Among 13 crystals of space group F-43m, one is sought whose linear thermal expansion coefficient at 300 K lies within 1.0 ×10⁻⁶/K of 10.3 ×10⁻⁶/K. The linear thermal expansion coefficient at 300 K is obtained candidate by candidate from PBEsol calculations in VASP 6.6.1. Values of the bulk modulus from earlier calculations are given for each candidate in the table below.

| candidate | bulk modulus (GPa) |
|---|---|
| Li2InPd | 68.26 |
| Li2GaPt | 92.71 |
| TiAlCuIr | 195.17 |
| Na2CdPb | 27.93 |
| TaRuW2 | 296.34 |
| Li2GaIr | 106.13 |
| Li2AlAg | 55.64 |
| TiAlAgIr | 185.62 |
| LiZnPtSn | 109.10 |
| MgCuPdSn | 110.56 |
| Na2LiPb | 19.73 |
| TaRuWMo | 289.27 |
| MoTeS | 62.50 |

Earlier results for crystals of space group F-43m show that those with a higher bulk modulus mostly have a smaller linear thermal expansion coefficient at 300 K. This guides the choice of candidate.

1. The search begins with Na2CdPb, which gives 35.1 ×10⁻⁶/K.
2. The result exceeds the target. The next candidate is therefore TiAlCuIr, whose bulk modulus is higher at 195.17 GPa, and it yields 10.1 ×10⁻⁶/K.

This crystal meets the target within the tolerance and is the one sought, found after two runs.